We determine the share of Cl replaced by Br at which CuCl (zinc blende) has a longitudinal speed of sound of 3.88 km/s. The tolerance is 0.03 km/s. Calculations use r2SCAN as implemented in the unnamed code. Calculations are available only at 0, 25, 50, 75 and 100 %.

The initial setting is 50 %. It yields 3.73 km/s.

This value is too low. One run does not show the direction, so we try 25 %. It gives 3.87 km/s.

The target, 3.88 km/s, is thus met within the tolerance. In total the search took two runs.